Target minimum direct gap of TiO2 (I4_1/amd): search over the biaxial strain in the (001) plane

At which biaxial strain in the (001) plane does TiO2 (I4_1/amd) reach a minimum direct gap of 2.33 eV, within 0.02 eV? This is answered with PBE calculations in VASP. Only the settings -2.4, -1.2, 0, +1.2 and +2.4 % are available for calculation.

At 0 %, the first run yields 2.40 eV.
The value is too high. The direction is not yet known, so a further run is made at +2.4 %. It yields 2.28 eV.
A linear estimate gives about +1.4 %. The nearest setting that can be used is +1.2 %. It gives 2.33 eV.
The deviation from 2.33 eV is within the tolerance. In total, the search took three runs.

The following table gives every run described above, in the order of execution.

\begin{tabular}{lr}
\hline
strain (\%) & minimum direct gap (eV) \\
\hline
0 & 2.40 \\
2.4 & 2.28 \\
1.2 & 2.33 \\
\hline
\end{tabular}